Target: a strain normal to the plane of 0.65 % for Si3Sn2 (Imm2), within 0.06 %. Parameter: biaxial strain in the (100) plane. Method: PBEsol in VASP 6.6.1. Runs are limited to -1, -0.5, +0.5 and +1 %.

Run 1 at −0.5 % gives 0.30 %.

Given that the present value is too low and that a crystal that is stretched in a plane usually gets thinner across it, the appropriate next setting is −1 %. It gives 0.61 %. This meets the target of 0.65 % within the tolerance, and the search stops here.